### Finding a crystal with a set bulk modulus among crystals of two elements

To find which of 10 crystals of two elements reaches a bulk modulus of 161 GPa within 4 GPa, we ran RPBE calculations in GPAW, one candidate at a time.

The mean nearest-neighbour distance of each candidate was already known from earlier calculations and is listed below.

```
candidate    structure  mean nearest-neighbour distance (Å)
ScPt         CsCl type                                 2.88
LaBi         rock salt                                 3.36
GaP               R-3m                                 2.34
SnO2            rutile                                 2.10
AlSb         rock salt                                 2.90
ScRu         CsCl type                                 2.80
AlAs         rock salt                                 2.67
SiSn       zinc blende                                 2.65
GaAs         rock salt                                 2.72
TaC          rock salt                                 2.25
```

Among crystals of two elements, a larger mean nearest-neighbour distance had mostly gone with a lower bulk modulus in earlier results, and we chose candidates accordingly.

The first candidate was LaBi, and its bulk modulus came out as 44 GPa.

This was too low, so a crystal with a smaller mean nearest-neighbour distance came next: ScPt, whose mean nearest-neighbour distance is 2.88 Å. It gave 128 GPa.

A linear estimate gave about 2.69 Å for the mean nearest-neighbour distance. The closest candidate left was AlAs, with 2.67 Å, and it came out at 78 GPa.

AlAs did not follow the rule of thumb: its result lay further from the target. The mean nearest-neighbour distance was not all that mattered, so we kept going. Since the result was too low, we chose GaP, with a smaller mean nearest-neighbour distance (2.34 Å). Its result was 65 GPa.

The result for GaP moved away from the target, against the rule of thumb, so the mean nearest-neighbour distance was not all that counted. The search went on. Since the result was too low, we chose SnO2, with a smaller mean nearest-neighbour distance (2.10 Å). Its result was 161 GPa.

This crystal met 161 GPa, which ended the search after five runs.